# Locating a wanted effective hole mass among crystals of space group P-6m2

This section searches 11 crystals of space group P-6m2 for one whose effective hole mass is 1.80 mₑ, within 0.06 mₑ. Each candidate is calculated in turn with LDA in GPAW. For each candidate, the band gap is already known from earlier calculations and is given below.

```
candidate  band gap (eV)
WMoSe4               0.8
GaBAsN               0.6
CsBa2PI2             1.0
GaBP2                0.7
AlGaIn2O6            1.9
MoSeS                0.7
AlGaIn2S6            0.3
MoTeSe               0.6
Sc5GaN6              0.9
GaBS2                1.1
In2SeS               0.5
```

In earlier results for crystals of space group P-6m2, a larger effective hole mass is mostly found together with a larger band gap. This helps in picking the next candidate. Sc5GaN6 is calculated first. Its effective hole mass is 0.32 mₑ. This is too low, so a crystal with a larger band gap is next: AlGaIn2O6, whose band gap is 1.9 eV. It gives 1.81 mₑ. This is the crystal sought, since its result meets the target of 1.80 mₑ.